# Which of the crystals of space group C2/m that contain sulfur has the volume per atom we need

Here is how I searched 13 crystals of space group C2/m that contain sulfur for a volume per atom of 23.838 Å³, to within 0.500 Å³. Each candidate was calculated separately with PBEsol in the unnamed code.

These are the candidates, each with its known mean atomic mass:

| candidate | mean atomic mass (u) |
|---|---|
| Sn5PbS6 | 82.8 |
| Pb3Se2S | 135.3 |
| Na2Cu4S3 | 44.0 |
| SnPb3S4 | 108.6 |
| LiFeS2 | 31.7 |
| Mg6Se5S | 47.7 |
| Pb5SeS4 | 124.3 |
| Cr2NiS4 | 41.6 |
| Cd5PbS6 | 80.1 |
| AlGa2Cu3S6 | 45.8 |
| Sn3Se2S | 91.0 |
| Ge3Se2S | 68.0 |
| Ti2MnSe2S2 | 53.2 |

Among crystals of space group C2/m that contain sulfur, a higher mean atomic mass has mostly gone with a larger volume per atom in earlier results. I let that steer which candidate to try. First up was LiFeS2, at 13.971 Å³. Too low. Next I took SnPb3S4, whose mean atomic mass is higher (108.6 u), and got 25.154 Å³. Following a straight line through the last two results, the target lies at a mean atomic mass of about 99.6 u. The nearest crystal left is Sn3Se2S (91.0 u), and its result was 25.427 Å³. Sn3Se2S moved the result away from the target despite its mean atomic mass, which shows that mean atomic mass isn't the whole story. The search went on from there. Since the result exceeds the target, Cd5PbS6 follows, its mean atomic mass being lower at 80.1 u. The result is 20.574 Å³. A linear estimate from the two latest results gives a mean atomic mass near 87.4 u. I picked Sn5PbS6, whose mean atomic mass of 82.8 u is closest, and found 23.971 Å³. So this is the crystal I was looking for, and I stopped after five runs.